Let's find which biaxial strain in the (11-20) plane brings the volume per atom of W6MoN7 (P-6m2) to 10.600 Å³, within 0.020 Å³. The calculations use r2SCAN in the unnamed code. Runs exist for 0, +1, +2 and +3 %. Those are the only settings we can pick from.

Our first setting is 0 %, and it gives 10.179 Å³. The current value is too low. It is known that stretching a crystal usually gives it more volume. Following that, the next setting is +2 %, with a result of 10.455 Å³. A straight line through the last two results hits the target at roughly +3.1 %. The nearest setting to that is +3 %, which gives 10.609 Å³. That is within the tolerance, so the search ends here, after three runs.

To keep track, the table below lists every run so far in the order it was carried out.

```
strain (%)	volume per atom (Å³)
0	10.179
2	10.455
3	10.609
```